# Matching a target shear modulus within a set of crystals of three elements

We search 12 crystals of three elements for one with a shear modulus of 144 GPa to within 5 GPa, running MACE-MPA-0 calculations in MACE one candidate at a time.

For each candidate, the volume per atom is known from earlier calculations and appears below.

```
candidate	structure	volume per atom (Å³)
Sc3InO6	R3	12.31
CoNiMo	I4mm	12.50
ScGa5N6	Cm	12.07
HfMoP2	P-3m1	15.66
Ta5NbC3	Cm	13.94
NaGdGa6	P4/mmm	19.62
Ni4BiAs3	Pmm2	15.79
Fe3NiB4	Imm2	7.80
Y2Sc5N7	Immm	12.54
Al4As3P	Pc	22.66
BaPt4Si4	I4/m	18.94
ZnSiBi2	P4/mmm	24.29
```

Earlier results give us a hint for crystals of three elements. Those whose volume per atom is larger mostly have a shear modulus that is lower, so we pick candidates with that in mind.

For NaGdGa6, the first candidate, we obtain 25 GPa. That is too low, so the next candidate should have a smaller volume per atom: Fe3NiB4, with 7.80 Å³. It gives 141 GPa. That lies close enough to 144 GPa, so this is the crystal the search was meant to find.